# Locating a wanted formation energy among crystals that contain titanium

Calculations with PBEsol in CP2K 2026.2 search 11 crystals that contain titanium for a formation energy of -2.51 eV/atom, within 0.10 eV/atom, one candidate at a time.

Earlier calculations give the mean nearest-neighbour distance of each candidate, as the table below lists.

| candidate | structure | mean nearest-neighbour distance (Å) |
|---|---|---|
| Ti3Pt3SiGe2 | C222 | 2.543 |
| Ti2VWSi8 | C222 | 2.496 |
| Sr2ZrTiO6 | I4/m | 2.104 |
| BaSrTi2O6 | I4mm | 2.081 |
| TiMoSi2 | Pmm2 | 2.606 |
| CsTiI3 | cubic perovskite | 3.114 |
| Hf2TiN | Cmmm | 2.157 |
| TiMoSi3Ge | Amm2 | 2.632 |
| TiAl2 | Immm | 2.770 |
| ZrTi3Si8 | Amm2 | 2.509 |
| HfTiPb2O6 | R3m | 2.096 |

Earlier results for crystals that contain titanium show that those with a larger mean nearest-neighbour distance mostly have a higher formation energy, and this guides the choice of the next candidate.

For the first candidate, TiMoSi3Ge, the calculation gives -0.47 eV/atom. The value lies above the target, and HfTiPb2O6, with a smaller mean nearest-neighbour distance of 2.096 Å, comes next. The calculation yields -2.55 eV/atom. This meets the target of -2.51 eV/atom, so this crystal is the one sought.